For CaIn2 (P6_3/mmc), we look for the biaxial strain in the (0001) plane that gives a volume per atom of 26.4 Å³ within 0.1 Å³, using PBEsol calculations in GPAW 26.7.0. We restrict the calculations to the settings -2.4, -1.2, 0, +1.2 and +2.4 %, since the setup admits no others.

At 0 %, the first calculation yields 26.0 Å³. The current value is too low. Since stretching a crystal usually gives it more volume, the search moves to +1.2 %, which gives 26.4 Å³. The run at +1.2 % yields 26.4 Å³, which lies within the tolerance. The search ends after two runs.